Crystals of space group R3m: selection of a crystal with a given band gap

For 11 crystals of space group R3m, the task is to find one whose band gap equals 1.073 eV within 0.100 eV, by calculating the band gap of single candidates in FLEUR with PBEsol. For guidance, the mean atomic mass of every candidate, known in advance, is tabulated below.

```
candidate,mean atomic mass (u)
ZrHfN2,74
InBSbP,70
HfVCN,64
Zn3BeS4,42
YScIn2N4,52
LuScO3,54
LiAlS2,25
InAg3Au,127
HfVWC2,87
HfTiPb2O6,74
ZnCdSe2,84
```

For crystals of space group R3m, earlier results indicate that the band gap is mostly smaller where the mean atomic mass is higher. The candidates are chosen on this basis.

Starting with LiAlS2, a value of 1.591 eV was obtained. Since the value was above the target, Zn3BeS4 was tried next, with a higher mean atomic mass of 42 u. The result was 2.538 eV. Contrary to expectation, Zn3BeS4 gave a result further from the target, so the mean atomic mass cannot serve as the sole guide. Further candidates are considered. As the last result is too high, ZrHfN2, with a higher mean atomic mass (74 u), was calculated next and gave 0.000 eV. A straight line through the last two results put the target at a mean atomic mass of about 60 u. Of the remaining candidates, HfVCN came nearest (64 u) and gave 0.000 eV. Being below the target, the result points to a lower mean atomic mass. For YScIn2N4 (mean atomic mass 52 u), the calculation gave 1.046 eV. With this result inside the tolerance, the search among the crystals was concluded after five runs.